## Selecting from crystals that contain cadmium by effective electron mass

Of 12 crystals that contain cadmium, which reaches an effective electron mass of 0.14 mₑ (tolerance 0.01 mₑ)? Each candidate is calculated in turn with r2SCAN in VASP.

Earlier calculations give the following minimum direct gap for the candidates.

```
candidate      structure  minimum direct gap (eV)
Cd2SiGeAs4           I-4                    0.564
Cd4Te3Se           P-4m2                    1.019
Mg3Zn4CdO8            Pm                    1.942
ScCdS2Cl            P2/m                    1.647
ZnCdHgSe3             Cm                    0.556
Cd3TeSe2          Cmc2_1                    0.715
Zn2CdTe3          C222_1                    1.508
Mg3ZnCd2Se3S3         Cm                    2.260
MgCdHgTe3           Imm2                    1.009
CdSiO3               R32                    2.850
CdPbTe2           I4/mcm                    0.652
Ga2CdS4           spinel                    2.157
```

Earlier results for crystals that contain cadmium show that a larger minimum direct gap mostly goes with a larger effective electron mass. This guides the choice of the next candidate.

1. Starting with Cd4Te3Se, the effective electron mass comes out as 0.09 mₑ.
2. Being below the target, this result points to a crystal with a larger minimum direct gap. ScCdS2Cl, whose minimum direct gap is 1.647 eV, gives 0.34 mₑ.
3. A smaller minimum direct gap should lower the result. Candidate Zn2CdTe3 (1.508 eV) gives 0.10 mₑ.

Search ended without a match after three runs. From the results so far and the search rule, the wanted crystal should have a minimum direct gap between 1.508 eV and 1.647 eV, but no untried candidate falls in that range. Closest result: Zn2CdTe3, at 0.10 mₑ.